## Finding the biaxial strain in the (111) plane that gives SrO (rock salt) a chosen mean nearest-neighbour distance

For SrO (rock salt), we look for the biaxial strain in the (111) plane that gives a mean nearest-neighbour distance of 2.528 Å, to within 0.001 Å. Each run is a PBEsol+D3(BJ) calculation in Quantum ESPRESSO. Only the settings -1, -0.5, 0, +0.5 and +1 % are open to calculation, and no values in between can be tried.

Starting at +0.5 %, we find 2.544 Å.

So far the value is too high. Physics gives a clear hint here: stretching a crystal usually moves its atoms apart. Following that hint, we move to -0.5 % and obtain 2.533 Å.

By a straight-line estimate from the two latest runs, we need about -0.95 %. The closest setting is -1 %, which gives 2.528 Å.

The search is finished, since this value is close enough to 2.528 Å. It took three runs.